Which pressure brings the change in volume per atom of CaO (rock salt) to −12.39 %? We accept results within 0.40 %. Each run is done with VASP at the r2SCAN level. Runs are only possible at 5, 10, 15 and 20 GPa.

The first run, at 10 GPa, gives −7.09 %.

We are above the target. With one point the direction is unclear, so the next run is at 15 GPa. It yields −9.81 %.

Drawing a straight line through the last two results gives about 19.7 GPa. The next run is at 20 GPa, the nearest option. The result is −12.17 %.

That is within the tolerance of the target. The search ends here.